For TaNb3N4 (P-6m2), the strain along [0001] under uniaxial stress giving a uniaxial stress of 5.123 GPa, to within 0.900 GPa, was sought through a series of calculations with PET-OMAD-S in UPET. Calculations could be carried out only at -1.5, -0.75, +0.75 and +1.5 %.

The search began at +1.5 %, where the calculation gave 9.473 GPa. −0.75 % was tried next and gave −4.406 GPa. It had been chosen because the value was too high and because more stretching needs more tensile stress. The straight line through the two most recent results crossed the target near +0.79 %. At +0.75 %, the nearest available setting, the result was 4.920 GPa. The result lay within the tolerance around the target of 5.123 GPa, so no further run was made.